Screening crystals that contain boron for a given band gap

Which of 10 crystals that contain boron has a band gap of 6.0 eV, within 0.3 eV? I calculate the band gap one candidate at a time with HSE06@PBE in GPAW 26.7.0. Structures had been relaxed with PBEsol prior to these runs.

The table shows the mean atomic mass, which is known for all candidates.

```
candidate,structure,mean atomic mass (u)
MgBe2B2O6,Pnnm,15
GaB2PN2,I-4m2,25
InB5As6,Cm,52
InBAsP,Pmn2_1,58
In2BN3,P6_3mc,47
GaB2P3,I-4m2,31
AlB2PN2,I-4m2,18
BaGaBH2O3,P6_3/m,33
BBiO4,I-4,47
BaAlBO3F2,P-62c,33
```

Earlier results for crystals that contain boron show that those with a higher mean atomic mass mostly have a smaller band gap. I use this to guide the choice.

My first run is for GaB2P3. The band gap is 1.2 eV. Too low. I pick AlB2PN2, with a lower mean atomic mass of 18 u, and get 1.9 eV. Since the value falls short, I move to a lower mean atomic mass and choose MgBe2B2O6 (15 u). The result is 8.1 eV. The search closes without a hit. Aiming at 6.0 eV, I expected the wanted mean atomic mass to fall between 15 u and 18 u, following the results so far and the search rule. No candidate left untried falls in that range. My closest result was 8.1 eV, for MgBe2B2O6.